Calculations with MACE-MPA-0, done in MACE, are used to find the biaxial strain in the (10-10) plane at which the density of Co2NiCu (R3m) comes to 8.718 g/cm³, within a tolerance of 0.010 g/cm³. For reference, the available settings are 0, +0.8, +1.6 and +2.4 %, and no others.

At 0 %, the first calculation yields 8.893 g/cm³. A value that is too high calls for a change of setting, and stretching a crystal usually lowers its density. The next choice is +1.6 %, with a result of 8.717 g/cm³. This falls within the tolerance, so the search is complete.